At which pressure does the volume per atom of Zr2HfSiC4 (P3m1) reach 14.59 Å³, within 0.04 Å³? Calculations with PBEsol in VASP answer this. Calculations can be done at 0, 2.5, 5 and 10 GPa and at no other setting.

The first run, at 5 GPa, gives 14.13 Å³.

It is known that pressure lowers the volume per atom. With the current value too low, the search continues at 0 GPa, which yields 14.56 Å³. With this value the target of 14.59 Å³ is met, and no further run is needed.